Search over pressure for a target mean nearest-neighbour distance in CsCl (rock salt)

This search fixes the pressure for which CsCl (rock salt) reaches a mean nearest-neighbour distance of 3.35 Å, give or take 0.01 Å. Calculations: PBEsol, ABINIT 10.8.3. The setup allows runs at 0, 1.5, 3 and 6 GPa and at no other settings.

We begin with 0 GPa, which yields 3.45 Å.

So far the value is too high, and pressure usually brings the atoms closer together. This points to 1.5 GPa as the next setting. It gives 3.35 Å. The value is close enough to 3.35 Å, so the search closes after two runs.